Locating the biaxial strain in the (0001) plane at which Sn4Se3S5 (P3m1) attains a prescribed band gap

Calculations with LDA in VASP are used to determine the biaxial strain in the (0001) plane at which Sn4Se3S5 (P3m1) attains a band gap of 0.269 eV, to within 0.010 eV. Before these calculations were made, the structures had been relaxed with a different method, PBE+D3(BJ). It should be kept in mind that the available settings are restricted to 0, +1, +2 and +3 %, and no calculation can be performed between or beyond them.

At 0 %, the starting point, the result is 0.146 eV. Since the first run used a boundary setting and fell short of the target, there was no choice about the direction in which to proceed. The following run, with +2 %, gave 0.295 eV.

The target is now bounded by the results at 0 % and +2 %. A run at +1 %, which lies between the two, gives 0.224 eV. The search ends without a setting that meets the tolerance. The neighbouring settings +1 % and +2 % give results on either side of 0.269 eV, but neither lies close enough to it. The nearer of the two is +2 %, with 0.295 eV, and a straight line between the two results reaches 0.269 eV at about +1.6 %.